To find out which strain along a shortest lattice vector under uniaxial stress gives BiSbTe3 (single layer) a minimum direct gap of 0.80 eV, within 0.01 eV, we carry out a series of PBEsol+D3(BJ) calculations in VASP. All structures were first relaxed with PBEsol and then used as they were. Calculations are available only at the following settings: 0, +1, +2 and +4 %.

We begin at 0 % and obtain 1.04 eV. Starting at the limit of the range, the first run gave too high a value. The remaining settings all lie on one side of it. Of these, +2 % comes next. Its run gives 0.92 eV.

A linear estimate from the last two points puts the target near +4.0 %, so we run at +4 %, the closest setting, and obtain 0.80 eV. With that, the target is met within the tolerance, and the search ends.